We want to know at which biaxial strain in the (001) plane the density of states near the Fermi level of TiWO4 (I-4m2) reaches 0.297 states/eV per atom, within 0.007 states/eV per atom. We answer this with SCAN calculations in VASP 6.6.1. The atomic positions and cell shapes had already been relaxed with PBE, not with the method used for these calculations. Runs are available at -2, -1, 0, +1 and +2 % and at no other settings.

We begin at +2 % and obtain 0.396 states/eV per atom. With the first run at a limit of the range and its value too high, the remaining choices all lie on one side. The run at +1 % yields 0.356 states/eV per atom.

The result moved the right way but is still short of the target, so we go on to -1 %, which gives 0.293 states/eV per atom. The result is close enough to the target of 0.297 states/eV per atom, and no further runs are needed. By interpolation between the runs, exactly 0.297 states/eV per atom would fall at roughly -0.87 %.

Each of the runs above appears in the table below, in the order it was made.

```
strain (%)  DOS within 0.2 eV of the Fermi level (states/eV per atom)
2                                                               0.396
1                                                               0.356
-1                                                              0.293
```